At which pressure does the shear modulus of TaC (rock salt) reach 235.39 GPa, within 0.60 GPa? We answer this with PBEsol calculations in Quantum ESPRESSO 7.5. We can run the calculations only at 0, 2.5, 5 and 7.5 GPa.

Our first run uses 7.5 GPa and returns 243.78 GPa. Our first run sits at an extreme setting, and its value comes out too high. Only settings on one side remain, so we try 5 GPa next, which gives 239.58 GPa.

A straight line through the last two runs reaches the target at about 2.5 GPa. The nearest available setting is 2.5 GPa, which gives 235.28 GPa. That is within the tolerance, so no further runs are needed.